The aim is to find, among 13 crystals that contain tin, a crystal whose density is 8.624 g/cm³ within 0.200 g/cm³. We use PET-OMAD-S in UPET 0.3.1 and calculate one candidate at a time. We already know the mean atomic mass of all candidates. It is listed here.

```
candidate           mean atomic mass (u)
Y2Al3SiSn (Cm)                     57.94
AgSn (I4_1/amd)                   113.29
In2Ag2Sn (Cm)                     112.82
Ni3Sn (Pmmn)                       73.70
SnPbSeS (P2_1/m)                  109.24
GeSnSe2 (R-3m)                     87.32
Cs2SnCl6 (Fm-3m)                   66.36
Cd2Sn2AsP3 (Fmm2)                  78.76
Si6Ge5Sn (Cm)                      54.20
Ba2TiSnO6 (P4mm)                   53.72
SnPb4S5 (Immm)                    110.78
Cs2HgSnTe4 (I-42m)                136.94
Sn3N4 (P6_3/m)                     58.88
```

Earlier results for crystals that contain tin show that those with a higher mean atomic mass mostly have a higher density. This guides the choice of candidates. We start with AgSn, which gives 9.058 g/cm³. The result is above the target. Next is SnPbSeS, with a lower mean atomic mass of 109.24 u, which gives 6.978 g/cm³. That falls short. A crystal with a higher mean atomic mass is next, namely In2Ag2Sn at 112.82 u, giving 8.689 g/cm³. The search ends here, since this crystal is the one sought.